Using HSE06 in VASP 6.6.1, we look for the thickness of a hydrogen-capped film with (110) faces that brings the band gap of Si (diamond) to 1.579 eV, within 0.030 eV. Before any of this, the structures had been relaxed with a different method, PBE. Now, runs can be done at 5.8, 9.7, 13.6 and 17.4 Å, but not at any other setting.

First we try 5.8 Å. That gives 2.218 eV.

The first run lay at the limit of the available settings, and its value is too high. Of the settings left, 9.7 Å is taken next. The result is 1.742 eV.

The step was in the right direction but too small. At 17.4 Å, further on, we get 1.505 eV.

The results at 9.7 Å and 17.4 Å bracket the target. Running at 13.6 Å, between the two, gives 1.580 eV.

So we have hit the target of 1.579 eV within the tolerance, and it took four runs in total.